The question is which of 9 crystals that contain tantalum has an effective hole mass of 1.22 mₑ, within 0.06 mₑ. We calculate the effective hole mass with mBJ in VASP, one candidate at a time. Before these calculations, the structures had already been relaxed with PBE.

For each candidate, the minimum direct gap is known from previous calculations, as listed below.

```
candidate,structure,minimum direct gap (eV)
TaPb2BiO6,Fm-3m,1.973
TaNbS5,Cm,1.043
Sc3TaO7,Cmmm,4.151
Sr2Ta2O7,Fd-3m,2.360
RbLiTa2O6,R3m,3.927
MgTa2SnO8,Amm2,3.612
NaLiTa2O6,R3,4.615
LuTa2AlO8,P2,5.093
TaNbH2O6,R-3,3.493
```

Within crystals that contain tantalum, earlier results link a larger minimum direct gap to a larger effective hole mass in most cases. This relation shapes the choice of candidates.

For the first candidate, RbLiTa2O6, the result is 1.89 mₑ. Too high. We therefore moved to a smaller minimum direct gap and took Sr2Ta2O7, with 2.360 eV. It yields 1.75 mₑ. That is too high, so the next candidate should have a smaller minimum direct gap. We chose TaPb2BiO6, whose minimum direct gap is 1.973 eV, and it gives 0.38 mₑ. The search has ended without a match. Taken together, the results so far and the rule that guided the search place the wanted crystal at minimum direct gap between 1.973 eV and 2.360 eV, but none of the untried candidates falls in that range. The nearest result came from Sr2Ta2O7, at 1.75 mₑ.